## Search over biaxial strain in the (11-20) plane for a target density of SiGe6Sn5 (P3m1)

The question addressed is at which biaxial strain in the (11-20) plane the density of SiGe6Sn5 (P3m1) reaches 5.16 g/cm³, within 0.01 g/cm³. This is answered by PBEsol calculations in GPAW. The choice of setting is confined to 0, +1, +2 and +3 %, as runs cannot be performed anywhere else.

A first run was made at 0 %, giving 5.37 g/cm³. With the value so far being too high, the search is moved towards +1 %, because stretching a crystal usually lowers its density. This run gives 5.31 g/cm³. A straight line through the last two runs reaches the target at about +3.5 %. The nearest available setting, +3 %, was run next and gave 5.15 g/cm³. As the target is reached within the tolerance, the search is stopped. Three runs were made in all.